**Finding the biaxial strain in the (001) plane that gives Sr2MgWO6 (I4/m) a chosen volume per atom**

The goal is to find the biaxial strain in the (001) plane that gives Sr2MgWO6 (I4/m) a volume per atom of 12.562 Å³, within 0.020 Å³. Calculations with PBE in the unnamed code are used for this. Results can be computed for -3, -2, -1 and 0 %, but not for any other setting.

A first run is made at 0 %. It gives 12.707 Å³. So far the result is too high. Since stretching a crystal usually gives it more volume, the next setting should be -2 %. The run with -2 % gives 12.412 Å³. I drew a straight line through the last two results. It meets the target at about -1.0 %. The nearest setting is -1 %, which gives 12.556 Å³. This value is close enough to 12.562 Å³. No further runs are needed.